Using r2SCAN in VASP, we calculate the maximum zone-centre phonon frequency without LO shift of candidates from a set of 13 crystals that contain magnesium, one at a time, until one lies within 8 cm⁻¹ of 532 cm⁻¹.

We start from the mean nearest-neighbour distance of each candidate, which earlier calculations provide. The table shows the values.

\begin{tabular}{lrr}
\hline
candidate & structure & mean nearest-neighbour distance (Å) \\
\hline
MgSiAs2 & I-42d & 2.42 \\
MgSc2Al & Heusler & 3.00 \\
K2Mg2SbP & P4mm & 2.99 \\
Mg2TeSe & Pmn2\_1 & 2.63 \\
Mg3Te2Se & Imm2 & 2.65 \\
MgZrInIr & F-43m & 2.86 \\
Mg3BiAs2P & P-6m2 & 2.56 \\
RbMg2AsSe & I-4m2 & 2.67 \\
MgTl & CsCl type & 3.15 \\
MgCd & Fd-3m & 3.02 \\
Mg3As2 & P-3m1 & 2.66 \\
Mg3Be2Se4S & I-4m2 & 2.39 \\
Mg5Se4S & Immm & 2.68 \\
\hline
\end{tabular}

Earlier results for crystals that contain magnesium show that those with a larger mean nearest-neighbour distance mostly have a lower maximum zone-centre phonon frequency without LO shift. We use this to guide the choice.

We start with Mg2TeSe, which gives 297 cm⁻¹. To bring the result up, we choose Mg3Be2Se4S, whose mean nearest-neighbour distance of 2.39 Å is smaller. Its result is 527 cm⁻¹. This is the crystal we were looking for, so the search stops here.